To find the share of Se replaced by S that gives AgBiSe2 (R-3m) a density of 7.4 g/cm³ (within 0.1 g/cm³), I ran the unnamed code with PBEsol at several settings. Keep in mind that the settings are limited to 0, 12.5, 50, 75 and 100 %.

At 50 %, the result was 7.9 g/cm³. That is too high. One run doesn't tell which way to go, so I ran a second one at 12.5 %. It gave 8.2 g/cm³. That went the wrong way. So I tried 75 %, on the other side. It gave 7.7 g/cm³. The last step moved toward the target without reaching it. A run further along, at 100 %, gave 7.4 g/cm³. This lies within the tolerance of the target. The search took four runs.